Finding a target volume per atom among crystals that contain titanium

Which of 9 crystals that contain titanium has a volume per atom of 13.49 Å³, within 0.20 Å³? We calculate the volume per atom one candidate at a time with PET-OMat-S in UPET.

Each candidate comes with a known mean atomic mass, listed below.

| candidate | structure | mean atomic mass (u) |
|---|---|---|
| TiNi2Ag | Heusler | 68 |
| Ti3NbGe4 | Pmmm | 66 |
| TiSiC2 | P-4m2 | 25 |
| ZrHf2Ti4NbSi8 | Pmm2 | 60 |
| TiTaNbSi6 | P2 | 54 |
| ZrHfTi2O8 | C222 | 41 |
| Ti2Ta2NiIr5 | P4mm | 148 |
| ZrHfTiMoO8 | P2 | 45 |
| MgTiO3 | R3c | 24 |

Earlier results on crystals that contain titanium guide the search. In that group, crystals whose mean atomic mass is higher mostly have a larger volume per atom.

MgTiO3 comes first. Its volume per atom is 10.52 Å³. We need a higher mean atomic mass and take TiNi2Ag, with 68 u. It returns 13.58 Å³. That matches the target 13.49 Å³ within the tolerance, and the search stops at this crystal after two runs.